Here I try to find, out of 11 sheets that contain zirconium, one whose minimum direct gap is 0.73 eV within 0.06 eV. Each candidate is calculated separately with optB88-vdW in CP2K.

For each candidate, the mean nearest-neighbour distance is available from earlier calculations:

| candidate | form | mean nearest-neighbour distance (Å) |
|---|---|---|
| ZrHfSe2S2 | single layer | 2.597 |
| ZrHfS4 | 2 layers | 2.554 |
| ZrSe2 | single layer | 2.712 |
| ZrHf2S6 | 2 layers | 2.552 |
| ZrO2 | single layer | 2.129 |
| ZrS2 | turned 180°, S over a deeper S | 2.578 |
| Zr2HfTiSe8 | single layer | 2.644 |
| ZrSnS4 | single layer | 2.579 |
| Zr2PtSnS8 | 2 layers | 2.480 |
| ZrNCl | single layer | 2.352 |
| ZrIN | 2 layers | 2.472 |

Among sheets that contain zirconium, those with a larger mean nearest-neighbour distance have mostly shown a smaller minimum direct gap in earlier results. I relied on this when selecting candidates. Zr2PtSnS8 comes first, and its minimum direct gap is 1.06 eV. Since the value is above the target, I choose ZrHf2S6, whose mean nearest-neighbour distance is larger at 2.552 Å. Its result is 1.64 eV. Contrary to the rule of thumb, ZrHf2S6 took the value further from the target. The mean nearest-neighbour distance clearly does not decide everything, and I go on. Since the value is above the target, I choose Zr2HfTiSe8, whose mean nearest-neighbour distance is larger at 2.644 Å. Its result is 0.19 eV. A linear estimate gives a mean nearest-neighbour distance of about 2.610 Å. The nearest remaining candidate is ZrHfSe2S2 with 2.597 Å, and its result is 0.78 eV. This is the crystal I was looking for.